Ionisation energy screening of films that contain arsenic

Among 14 films that contain arsenic, we look for one whose ionisation energy equals 4.12 eV within 0.04 eV. Quantum ESPRESSO calculates the ionisation energy at the PBE level for one candidate at a time. For each candidate, the mean nearest-neighbour distance is known from earlier calculations and appears in the following table.

| candidate | crystal structure | film | mean nearest-neighbour distance (Å) |
|---|---|---|---|
| Ga5AsP4(010) | Cm | 3.9 Å | 2.324 |
| Al3Ga2As3P2(100) | Imm2 | 4.0 Å | 2.352 |
| In2AsP(11-20) | R3m | 8.6 Å | 2.583 |
| In5As2P3(100) | I-4m2 | 4.3 Å | 2.548 |
| Ga5As3P2(11-20) | R3m | 4.0 Å | 2.373 |
| In4AsP2N(11-20) | R3m | 6.1 Å | 2.414 |
| Ga2In3As5(010) | Cm | 8.5 Å | 2.552 |
| In3AsPN(11-20) | P3m1 | 8.1 Å | 2.362 |
| CaCdAsCl(11-20) | P-6m2 | 7.0 Å | 2.646 |
| Y4CdAs4S(11-20) | R3m | 6.8 Å | 2.684 |
| AlGa2As2N(100) | I-4m2 | 3.8 Å | 2.165 |
| Al3SbAs2(110) | – | 12 Å, Sb at the surface | 2.489 |
| BiAsO4(001) | I4_1/a | 11.9 Å | 1.852 |
| Al3As2P(010) | Imm2 | 6.0 Å | 2.416 |

For films that contain arsenic, earlier results link a larger mean nearest-neighbour distance to a lower ionisation energy in most cases, and the search follows this trend. The first candidate is CaCdAsCl(11-20), with an ionisation energy of 4.50 eV. Too high. The next choice is Y4CdAs4S(11-20), with a larger mean nearest-neighbour distance of 2.684 Å, and it returns 4.14 eV. This crystal satisfies the target of 4.12 eV within the tolerance, and the search closes after two runs.